At which pressure does the lattice parameter a of HfN (rock salt) reach 4.450 Å, within 0.001 Å? You answer this with LDA calculations in VASP 6.6.1. You can run the calculation only at 0, 1.5, 3 and 4.5 GPa.

You start at 0 GPa and obtain 4.464 Å.

So far the result is too high. We know that pressure usually shortens the lattice parameters. This tells us which side to search, and the next run uses 1.5 GPa, which gives 4.457 Å.

A straight line through the last two runs reaches the target at about 3.0 GPa. The nearest available setting is 3 GPa, which gives 4.450 Å.

With this result the search is complete.